**Finding a crystal with a given maximum zone-centre phonon frequency without LO shift among crystals of space group C2/m that contain oxygen**

Take 8 crystals of space group C2/m that contain oxygen. We look for a maximum zone-centre phonon frequency without LO shift of 817 cm⁻¹, with a tolerance of 2 cm⁻¹. We calculate one crystal after another with PBEsol in the unnamed plane-wave code.

First, the known values. Earlier calculations give each candidate's volume per atom, as listed here.

```
candidate	volume per atom (Å³)
Al2O3	9.42
La2ScAlO6	11.89
Ga2O3	10.56
In2O3	13.19
Lu2ScAlO6	10.98
ScAlGa2O6	10.12
Y2ScAlO6	11.16
ScAlIn2O6	11.00
```

We can lean on earlier results for crystals of space group C2/m that contain oxygen. In those, the maximum zone-centre phonon frequency without LO shift is mostly lower where the volume per atom is larger. So we pick candidates with that in mind. We start with ScAlIn2O6. The result is 692 cm⁻¹. The value is below the target. Next comes a crystal with a smaller volume per atom: Al2O3, at 9.42 Å³. Its result is 816 cm⁻¹. That result falls inside the tolerance. The search ends here with this crystal, after two runs.